Screening crystals of space group Fddd for a target density

Target: a density of 2.36 g/cm³, within 0.30 g/cm³. Candidates: 9 crystals of space group Fddd. Method: LDA in the unnamed plane-wave code, one candidate per run.

The mean atomic mass is known for every candidate. It is listed below.

| candidate | mean atomic mass (u) |
|---|---|
| SiO2 | 20 |
| TiGe2 | 64 |
| V | 51 |
| Al2Ru | 52 |
| S | 32 |
| Mo | 96 |
| Ni | 59 |
| Nb | 93 |
| TiSi2 | 35 |

The choice follows a trend from earlier results for crystals of space group Fddd: where the mean atomic mass is higher, the density is mostly higher.

1. The search begins with Mo, which gives 10.41 g/cm³.
2. Too high, so a crystal with a lower mean atomic mass is tried: SiO2, at 20 u, which gives 2.46 g/cm³.

This is the crystal sought. In total, two runs were made.